Matching a required density among crystals that contain sulfur

Which of 13 crystals that contain sulfur has a density of 6.08 g/cm³, within 0.10 g/cm³? The density is calculated with PBE in Quantum ESPRESSO 7.5 for one candidate at a time. The following table gives the known mean atomic mass of every candidate.

```
candidate            mean atomic mass (u)
Mg2CdSn2S5 (I4/mmm)                    56
Cd6TeSe2S3 (P31m)                      88
CsCu3S2 (P-3m1)                        65
MgCdS2 (P3m1)                          50
MgZn2TeS2 (Imm2)                       58
MgHgS2 (P3m1)                          72
NaLiSc2S4 (P4/mmm)                     31
Ge2SnS3 (I4/mmm)                       60
TaInS2 (P-6m2)                         90
PdS (P4_2/m)                           69
Ga4TeSeS2 (Pm)                         69
NbInS4 (Cmmm)                          56
Pb3Se2S (P-3m1)                       135
```

The choice of candidates rests on earlier results for crystals that contain sulfur: in these, a higher mean atomic mass usually comes with a higher density.

For NbInS4, the first candidate, the calculated density is 4.02 g/cm³.

The value falls short of the target, so the search moves to a higher mean atomic mass, taking TaInS2 (90 u). Its result is 6.97 g/cm³.

The result is too high. The next candidate therefore has a lower mean atomic mass: MgHgS2, at 72 u, which gives 4.80 g/cm³.

A straight line through the last two results suggests a mean atomic mass near 83 u. Cd6TeSe2S3, at 88 u, is the nearest remaining candidate and yields 5.05 g/cm³.

After four runs, the search closes without a crystal of the required kind. The rule applied throughout, together with the values obtained, points to a mean atomic mass between 88 u and 90 u, yet no remaining candidate lies in that range. Of the computed crystals, TaInS2 comes nearest, with 6.97 g/cm³.